Here we have 12 films with (10-10) faces that contain silicon, and we want the one whose work function is 4.446 eV, give or take 0.050 eV. The work function of each candidate gets calculated with PBEsol in VASP, one after the other. The table below lists the mean nearest-neighbour distance of each candidate, known from earlier calculations.

<table>
<tr><th>candidate</th><th>crystal structure</th><th>film</th><th>mean nearest-neighbour distance (Å)</th></tr>
<tr><td>Pt2Si(10-10)</td><td>P-62m</td><td>11.2 Å</td><td>2.40</td></tr>
<tr><td>ScHfSi(10-10)</td><td>P6_3/mmc</td><td>8.1 Å</td><td>2.76</td></tr>
<tr><td>TiCoSi(10-10)</td><td>P-62m</td><td>20.6 Å</td><td>2.39</td></tr>
<tr><td>MgInPtSi(10-10)</td><td>–</td><td>7 Å, In at the surface</td><td>2.56</td></tr>
<tr><td>SiC(10-10)</td><td>NiAs type</td><td>9.9 Å</td><td>1.99</td></tr>
<tr><td>AlIr2Si2(10-10)</td><td>P-3m1</td><td>3.6 Å</td><td>2.34</td></tr>
<tr><td>NbReSi(10-10)</td><td>P-62m</td><td>17.7 Å</td><td>2.51</td></tr>
<tr><td>Al7Pt6Si2(10-10)</td><td>–</td><td>11 Å, Si at the surface</td><td>2.46</td></tr>
<tr><td>NiPdSi(10-10)</td><td>P-62m</td><td>10.6 Å</td><td>2.33</td></tr>
<tr><td>PdPtSi(10-10)</td><td>P-62m</td><td>11.1 Å</td><td>2.41</td></tr>
<tr><td>Pd2Si(10-10)</td><td>P-62m</td><td>16.8 Å</td><td>2.43</td></tr>
<tr><td>HfReSi(10-10)</td><td>P-62m</td><td>6.0 Å</td><td>2.54</td></tr>
</table>

Because earlier results for films with (10-10) faces that contain silicon show a larger mean nearest-neighbour distance mostly paired with a smaller work function, the mean nearest-neighbour distance guides which candidate to try. Our first calculation is for Pd2Si(10-10), which comes to 4.798 eV. That is too high, so a crystal with a larger mean nearest-neighbour distance comes next: NbReSi(10-10), with a mean nearest-neighbour distance of 2.51 Å. It gives 4.527 eV. Taking a straight line through the last two results, the target lands at a mean nearest-neighbour distance near 2.53 Å, so we try HfReSi(10-10), at 2.54 Å, and get 4.247 eV. Between 2.51 Å and 2.54 Å: that's the mean nearest-neighbour distance the wanted crystal should have, judging by the results and the rule we followed. Unfortunately, none of the untried candidates has a mean nearest-neighbour distance in that interval, so there's nothing left to pick. Of the three runs we made, the one that got nearest was for NbReSi(10-10), at 4.527 eV.